### Finding the shear strain between [001] and [110] that gives BaTiO3 (cubic perovskite) a chosen minimum direct gap

The task is to find the shear strain between [001] and [110] at which BaTiO3 (cubic perovskite) has a minimum direct gap of 1.872 eV, within 0.010 eV, using PBEsol in SIESTA 5.4.2. The choice is limited to 0, +1.5, +3 and +4.5 %, since runs are possible only there.

The first result, at +4.5 %, is 1.644 eV. Too low at the end of the range: the first run leaves only one side to search. Running +1.5 % next gives 1.804 eV. Through the last two results, a straight line meets the target at about +0.2 %, so the next run is at 0 %. It gives 1.878 eV. This is within the tolerance, so the search ends after three runs.